### Screening crystals of space group C222 that contain oxygen by lattice parameter b

The question is which of 13 crystals of space group C222 that contain oxygen has a lattice parameter b of 10.0882 Å, within 0.0200 Å. We calculate the lattice parameter b one candidate at a time with PET-OMat-S in UPET. The mean atomic mass of each candidate is already known and is listed below.

| candidate | mean atomic mass (u) |
|---|---|
| ZrGe3O8 | 36 |
| HfTi2MoO8 | 42 |
| Zr2HfTiO8 | 45 |
| Hf3WO8 | 71 |
| Hf3TiO8 | 59 |
| HfTa2VO8 | 60 |
| ZrHfV2O8 | 42 |
| Hf2GeO6 | 58 |
| ZrTi2VO8 | 30 |
| HfSi2O6 | 37 |
| ZrHfMo2O8 | 49 |
| Hf3VO8 | 60 |
| TiSn3O8 | 44 |

Earlier work on crystals of space group C222 that contain oxygen gives a useful rule of thumb: higher mean atomic mass, mostly larger lattice parameter b. That is what steers the next pick.

Our first run is on HfTa2VO8, which gives 10.2039 Å.

Since the value is too high, we try Hf2GeO6, which has a lower mean atomic mass of 58 u. Result: 10.0948 Å.

This is the crystal we were looking for, so the search stops after two runs.